Density of Al2GaIn2As5 (R3m) and the biaxial strain in the (11-20) plane required for a given value

The density of Al2GaIn2As5 (R3m) is to be brought to 4.73 g/cm³, within 0.01 g/cm³, by adjusting the biaxial strain in the (11-20) plane. Each run is a CHGNet 0.3.0 calculation in the chgnet package. The settings open to calculation are restricted to -3, -2, -1 and 0 %.

At 0 %, the starting point, the result is 4.68 g/cm³. The last value was too low, and stretching a crystal usually lowers its density. Accordingly, −1 % is tried next and yields 4.71 g/cm³. The straight line through the two most recent results meets the target at about −1.7 %. The nearest possible setting is −2 %, and it gives 4.73 g/cm³. The target of 4.73 g/cm³ is met at −2 %, with 4.73 g/cm³, after three runs.